Which of 16 crystals that contain aluminium has a minimum direct gap of 2.707 eV, within 0.100 eV? The minimum direct gap is calculated with revPBE in GPAW 26.7.0, one candidate at a time. The mean nearest-neighbour distance of each candidate, taken from earlier calculations, is listed below.

```json
[
  {"candidate": "GaAlN2", "structure": "P-4m2", "mean nearest-neighbour distance (Å)": 1.9413},
  {"candidate": "InAlSb2", "structure": "P-4m2", "mean nearest-neighbour distance (Å)": 2.7631},
  {"candidate": "ZnAl2S4", "structure": "spinel", "mean nearest-neighbour distance (Å)": 2.3944},
  {"candidate": "AlSb", "structure": "wurtzite", "mean nearest-neighbour distance (Å)": 2.7074},
  {"candidate": "LaAl2BiO6", "structure": "R32", "mean nearest-neighbour distance (Å)": 2.0424},
  {"candidate": "ScAlGaN3", "structure": "I4mm", "mean nearest-neighbour distance (Å)": 2.0647},
  {"candidate": "Al2GaInO6", "structure": "R3", "mean nearest-neighbour distance (Å)": 1.9465},
  {"candidate": "AlBAs2", "structure": "P-4m2", "mean nearest-neighbour distance (Å)": 2.2495},
  {"candidate": "YAlO3", "structure": "R-3c", "mean nearest-neighbour distance (Å)": 1.9894},
  {"candidate": "AlGaInP3", "structure": "Imm2", "mean nearest-neighbour distance (Å)": 2.4412},
  {"candidate": "AlIn3N4", "structure": "Cm", "mean nearest-neighbour distance (Å)": 2.0496},
  {"candidate": "ScAlGaN3", "structure": "Imm2", "mean nearest-neighbour distance (Å)": 2.1025},
  {"candidate": "LuAl2GaO6", "structure": "R3", "mean nearest-neighbour distance (Å)": 1.9557},
  {"candidate": "GaAlP2", "structure": "P3m1", "mean nearest-neighbour distance (Å)": 2.4025},
  {"candidate": "AlBP2", "structure": "P3m1", "mean nearest-neighbour distance (Å)": 2.1050},
  {"candidate": "Al3SbAsP", "structure": "Imm2", "mean nearest-neighbour distance (Å)": 2.5029}
]
```

In earlier results for crystals that contain aluminium, the minimum direct gap is mostly smaller where the mean nearest-neighbour distance is larger. This was taken as a guide for the search among crystals that contain aluminium.

First run, LuAl2GaO6: minimum direct gap 3.604 eV. Too high. Next is AlBP2, whose mean nearest-neighbour distance is larger (2.1050 Å). Result: 1.174 eV. By the linear estimate, the mean nearest-neighbour distance should be about 2.0108 Å. Nearest among the remaining crystals: YAlO3, 1.9894 Å, giving 5.113 eV. From a straight line through the latest two points, a mean nearest-neighbour distance of about 2.0600 Å is expected. ScAlGaN3 (I4mm) (2.0647 Å) is calculated next: 0.933 eV. A straight line through the last two results puts the target at a mean nearest-neighbour distance of about 2.0327 Å. Of those left, LaAl2BiO6 comes nearest (2.0424 Å) and gives 2.699 eV. With this result the search ends, since this crystal is the one being looked for.